### Search over pressure for a chosen band gap of CsRbPb2I6 (P4/mmm)

Target: a band gap of 1.13 eV for CsRbPb2I6 (P4/mmm), within 0.04 eV. Calculations with LAK in VASP search over pressure. Structures were relaxed beforehand with PBEsol. Runs can be made at 0, 1.5, 3, 4.5 and 6 GPa and at no other settings.

At 3 GPa, the result is 1.28 eV. This is above the target. To find the direction, a second run follows at 1.5 GPa, giving 1.51 eV. A linear estimate from the last two runs puts the target near 4.0 GPa. The closest setting, 4.5 GPa, yields 1.10 eV. This is within tolerance of the target, 1.13 eV, and the search ends after three runs.